I looked for the pressure at which the minimum direct gap of Ba2MgWO6 (Fm-3m) comes to 3.37 eV, within 0.01 eV, using r2SCAN in GPAW. The geometries come from a prior relaxation with PBEsol. The setup allows runs at 0, 2.5, 5 and 10 GPa and at no other settings.

Starting at 2.5 GPa gives 3.39 eV. Too high. One point does not tell which way to move, so the next run is at 10 GPa and gives 3.45 eV. A linear estimate through the last two runs gives about 0.0 GPa. 0 GPa is the nearest setting there, with 3.37 eV. That is close enough to 3.37 eV, so no further runs are needed.